### Selecting a crystal by band gap from among crystals that contain gallium

This workflow searches 8 crystals that contain gallium for a band gap of 1.475 eV, accepting results within 0.200 eV. Each candidate is calculated in turn with HSE06 in VASP. Before these calculations, all structures had been relaxed with r2SCAN. For all candidates, the mean atomic mass is available in advance:

| candidate | structure | mean atomic mass (u) |
|---|---|---|
| Al2GaInP4 | Amm2 | 45.30 |
| Ga5Sb3P2 | Imm2 | 77.58 |
| ScZnGaO4 | R3m | 34.87 |
| AlGaIn2SbP3 | Pmm2 | 67.63 |
| Al3GaSbAs3 | R3m | 62.15 |
| Sc5GaP6 | P4/mmm | 40.03 |
| HfGa4Si2GeO14 | Cm | 36.83 |
| MnGaTe2I | P2/m | 101.35 |

In earlier results for crystals that contain gallium, crystals whose mean atomic mass is higher mostly have a band gap that is smaller. This trend steers the search. For the first candidate, Al2GaInP4, the result is 2.160 eV. The result lies above the target. We therefore move to a higher mean atomic mass and try AlGaIn2SbP3 (67.63 u), which gives 0.993 eV. A linear estimate from the last two results suggests a mean atomic mass of roughly 58.41 u. The nearest remaining candidate is Al3GaSbAs3, at 62.15 u, which yields 1.027 eV. The search ends here without a match. On the basis of the results so far and the rule guiding the search, the wanted crystal should have a mean atomic mass between 45.30 u and 62.15 u, but none of the candidates not yet calculated falls in that range. The closest result was that of Al3GaSbAs3, at 1.027 eV.